**Finding the pressure that gives TaVS5 (I4mm) a wanted mean nearest-neighbour distance**

At which pressure does the mean nearest-neighbour distance of TaVS5 (I4mm) reach 2.1665 Å, within 0.0030 Å? We answer this with PBE calculations in SIESTA. Keep in mind that runs can be done at 0, 1.5, 3, 4.5 and 6 GPa and nowhere in between.

The search begins at 0 GPa, which gives 2.2290 Å.

The current value is too high. Since pressure usually brings the atoms closer together, we choose 1.5 GPa, and the result is 2.2095 Å.

A linear estimate from the last two runs points to about 4.8 GPa, so we run at 4.5 GPa, the closest setting, and get 2.1768 Å.

A straight line through the last two runs reaches the target at about 5.4 GPa. The nearest available setting is 6 GPa, which gives 2.1644 Å.

The result is within the tolerance, so no more runs are needed. The search took four runs.

Here are all the runs from this text, in the order they were carried out.

| pressure (GPa) | mean nearest-neighbour distance (Å) |
|---|---|
| 0 | 2.2290 |
| 1.5 | 2.2095 |
| 4.5 | 2.1768 |
| 6 | 2.1644 |